Among 10 crystals of space group Cc, the aim is to find one with a band gap of 0.53 eV, within 0.07 eV, by calculating the band gap with LDA in GPAW for one candidate after another.

The mean nearest-neighbour distance of each candidate is known from earlier calculations and is listed below.

| candidate | mean nearest-neighbour distance (Å) |
|---|---|
| GeSeS | 2.2704 |
| Ga3AlAs4 | 2.4348 |
| Al3GaP4 | 2.3527 |
| Pd4Ge2SnPb | 2.5461 |
| Ga2S3 | 2.2501 |
| Nb3AsP2 | 2.5042 |
| Be3Te2S | 2.1933 |
| Ga3As2P | 2.3835 |
| Al3BP4 | 2.1534 |
| Al3AsP2 | 2.3668 |

Among crystals of space group Cc, a larger mean nearest-neighbour distance has mostly gone with a smaller band gap in earlier results, and this guides the search.

1. The search starts with Be3Te2S, which gives 1.80 eV.
2. With the result above the target, Nb3AsP2 is chosen for its larger mean nearest-neighbour distance of 2.5042 Å. It gives 0.00 eV.
3. By a linear estimate from the last two results, the target corresponds to a mean nearest-neighbour distance of about 2.4127 Å. The closest remaining candidate, Ga3AlAs4 at 2.4348 Å, gives 0.76 eV.

Taken together, the results so far and the rule guiding the search place the sought crystal at a mean nearest-neighbour distance between 2.4348 Å and 2.5042 Å. None of the candidates not yet computed falls in that range, so the search closes after three runs without a match. The nearest value came from Ga3AlAs4, at 0.76 eV.